## Which biaxial strain in the (100) plane gives TaNbAl2O8 (Cm) the wanted band gap

Aim: find the biaxial strain in the (100) plane at which TaNbAl2O8 (Cm) has a band gap of 4.319 eV, within 0.010 eV. Calculations with r2SCAN in GPAW. Runs can be set up at -3, -2, -1 and 0 %. Intermediate settings are not possible.

The first calculation, at 0 %, yields 4.127 eV. The starting setting was the end of the available range, and its value was too low. The search can move in one direction only. Next: −2 %, giving 4.265 eV. The last two runs, joined by a straight line, put the target near −2.8 %. At −3 %, the nearest setting, the result is 4.324 eV. That meets the target 4.319 eV within tolerance. Search stopped after three runs.

Below is a list of each run from first to last.

```
strain (%)	band gap (eV)
0	4.127
-2	4.265
-3	4.324
```